# Screening of crystals of three elements by effective electron mass

Among 15 crystals of three elements, a crystal with an effective electron mass of 0.296 mₑ, within 0.020 mₑ, is sought. Calculations with LDA in Quantum ESPRESSO are carried out for one candidate after another.

Listed below, for each candidate, is the band gap as obtained in earlier calculations.

<table>
<tr><th>candidate</th><th>band gap (eV)</th></tr>
<tr><td>GaIn5P6 (Pm)</td><td>0.6</td></tr>
<tr><td>KLaS2 (R-3m)</td><td>2.4</td></tr>
<tr><td>AsNO (I2_12_12_1)</td><td>2.1</td></tr>
<tr><td>CsLaS2 (R-3m)</td><td>2.2</td></tr>
<tr><td>Ga2BP3 (P3m1)</td><td>0.7</td></tr>
<tr><td>TiGe3C4 (P3m1)</td><td>1.0</td></tr>
<tr><td>ZrSiC2 (R3m)</td><td>0.9</td></tr>
<tr><td>BaCd3F8 (Pm-3m)</td><td>3.2</td></tr>
<tr><td>MgSiO3 (Pbcn)</td><td>4.8</td></tr>
<tr><td>Ga2InP3 (I-4m2)</td><td>1.2</td></tr>
<tr><td>SrMg2Sb2 (P-3m1)</td><td>0.8</td></tr>
<tr><td>RbLaS2 (R-3m)</td><td>2.4</td></tr>
<tr><td>Sr2ClF3 (Pn-3m)</td><td>5.7</td></tr>
<tr><td>YAlN2 (R-3m)</td><td>0.5</td></tr>
<tr><td>GaAlSb2 (P-4m2)</td><td>0.4</td></tr>
</table>

Earlier results for crystals of three elements show that those with a larger band gap mostly have a larger effective electron mass. This was used to guide the choice of candidates.

The calculation for the first candidate, ZrSiC2, yields 0.482 mₑ. The last value lies above the target. Moving to a smaller band gap, GaAlSb2 (0.4 eV) is calculated, and 0.113 mₑ is obtained. A straight line through the last two results puts the target at a band gap of about 0.6 eV. Of the remaining candidates, GaIn5P6 comes closest (0.6 eV), and it gives 0.054 mₑ. Contrary to the rule of thumb, GaIn5P6 lies further from the target. The band gap alone therefore does not decide the result, and the search goes on. Since the value is too low, a candidate with a larger band gap is chosen. SrMg2Sb2 (0.8 eV) gives 0.291 mₑ. The target of 0.296 mₑ is matched within the tolerance by this crystal, and the search was closed after four runs.